## Reaching a target lattice parameter c in Pd4SiGe (P-6m2) by adjusting the pressure

This section asks what pressure brings the lattice parameter c of Pd4SiGe (P-6m2) to 5.451 Å. A tolerance of 0.007 Å applies, and the calculations use PBEsol in Quantum ESPRESSO 7.5. No settings other than 0, 3, 6 and 9 GPa can be run.

Starting at 0 GPa, the calculation returns 5.579 Å. Because pressure usually shortens the lattice parameters, the search can respond to a value that is too high in a definite way. It continues with 6 GPa. That run gives 5.485 Å. A linear estimate based on the two most recent runs gives about 8.2 GPa. The nearest setting available is 9 GPa, and the result there is 5.447 Å. This lies within the tolerance of the target, and the search ends.